A search of crystals that contain antimony for a prescribed effective hole mass

The question is which of 13 crystals that contain antimony has an effective hole mass of 0.06 mₑ, within 0.01 mₑ. The effective hole mass is calculated for one candidate at a time with HSE06 in VASP 6.6.1. The following table lists the candidates together with their band gap, taken from earlier calculations.

| candidate | structure | band gap (eV) |
|---|---|---|
| ZnCdSn2Sb4 | I-4 | 0.31 |
| MgGeSbAs | P-4 | 1.16 |
| Al2SbAs | P3m1 | 0.99 |
| Al2GaCd3Sb3Te3 | Cm | 1.33 |
| InAlSb2 | P3m1 | 1.08 |
| ZnSiSbP | I2_12_12_1 | 1.11 |
| Be2SiSnSbAs3 | P1 | 0.92 |
| Zn2Ge2Sb3P | C2 | 0.81 |
| ZnSiSb2 | I-42d | 1.18 |
| B4SbP3 | I-42m | 1.66 |
| ZnAlSbSe | R3m | 0.95 |
| Na2BiSbO4 | C2 | 2.21 |
| Ga3InSb4 | P-43m | 0.44 |

For crystals that contain antimony, previous calculations indicate that the effective hole mass is mostly larger where the band gap is larger. The candidates are selected on this basis. The first candidate is Zn2Ge2Sb3P, whose effective hole mass comes out as 0.12 mₑ. Too high a result calls for a smaller band gap. The candidate Ga3InSb4, at 0.44 eV, gives 0.06 mₑ. The crystal sought has thereby been found, after two runs in total.